**Picking one of the crystals of two elements by its volume per atom**

We search 10 crystals of two elements for a volume per atom of 14.590 Å³, allowing a deviation of 0.900 Å³. The calculations, one candidate at a time, use MACE-MPA-0 in MACE 0.3.16.

For each candidate we already know the mean atomic mass, as listed below.

| candidate | mean atomic mass (u) |
|---|---|
| TiZn3 (Cu3Au type) | 61.0 |
| RuB4 (Pnnm) | 28.9 |
| B6O (R-3m) | 11.6 |
| CaO2 (C2/c) | 24.0 |
| Ge7C (P3m1) | 65.1 |
| PtGe (zinc blende) | 133.9 |
| Lu2Te3 (R-3c) | 146.5 |
| NiP2 (C2/c) | 40.2 |
| NaPb3 (Cu3Au type) | 161.1 |
| GaFe3 (Cu3Au type) | 59.3 |

For crystals of two elements, earlier results suggest that a higher mean atomic mass mostly goes with a larger volume per atom. This trend helps us decide which candidate to try next.

1. The calculation for GaFe3, our first candidate, yields 12.261 Å³.
2. Because the value is below the target, we look for a higher mean atomic mass and take Ge7C (65.1 u). Its result is 20.672 Å³.
3. Because the value is above the target, we look for a lower mean atomic mass and take TiZn3 (61.0 u). Its result is 15.173 Å³.

With this result the search is over, because this crystal is the one being sought.